The aim here is to find at which biaxial strain in the (0001) plane the volume per atom of Ni2CuSn (R3m) comes to 13.278 Å³, within 0.020 Å³. I answer this with SevenNet-0 calculations in SevenNet. Calculations can be carried out only at the following settings: -2, -1, 0, +1 and +2 %.

My first run used 0 % and gave a value of 13.377 Å³. It is known that stretching a crystal usually gives it more volume. As my value so far was too high, I moved to −1 %, where the calculation gave 13.271 Å³. This is close enough to 13.278 Å³ to fall within the tolerance, so no further runs were needed. Between the computed settings, 13.278 Å³ would be reached exactly at approximately −0.93 %.